Calculations with LDA in CP2K are used to find at which biaxial strain in the (0001) plane the volume per atom of AlInO3 (R3c) comes to 10.101 Å³, within 0.030 Å³. The choice of setting is limited to -2, -1, 0, +1 and +2 %.

A first calculation at 0 % yields 9.962 Å³. The current result is too low. It is known that stretching a crystal usually gives it more volume. This points to +1 %, which gives 10.092 Å³. The value 10.092 Å³ at +1 % meets the target of 10.101 Å³. This took two runs.